# Locating a prescribed density within a set of crystals that contain silicon

We seek a crystal with a density of 8.2 g/cm³, within 0.3 g/cm³, among 9 crystals that contain silicon. Each candidate is calculated in turn with PW91, using SIESTA. The following table gives the known mean atomic mass of each candidate.

```
candidate       structure  mean atomic mass (u)
PtIr3Si2Ge2            Pm                121.65
ZrTiSi2            Pmn2_1                 48.82
HfSiO4           I4_1/amd                 45.10
CoMoSi       half-Heusler                 60.99
V2SiGe               Pmmm                 50.65
Zr4Si5Ge3              Cm                 60.27
IrSi            CsCl type                110.15
Si5Ge5Sn2              Cm                 61.75
RuSi                P2_13                 64.58
```

In crystals that contain silicon, the density has mostly increased with the mean atomic mass in earlier results. The search relies on this tendency when choosing candidates.

First, Zr4Si5Ge3 is examined. Its density is 5.7 g/cm³.

The target lies above this value. The next crystal should have a higher mean atomic mass, and RuSi, at 64.58 u, is chosen. Its result is 8.0 g/cm³.

This crystal is therefore the one sought, and the search ends.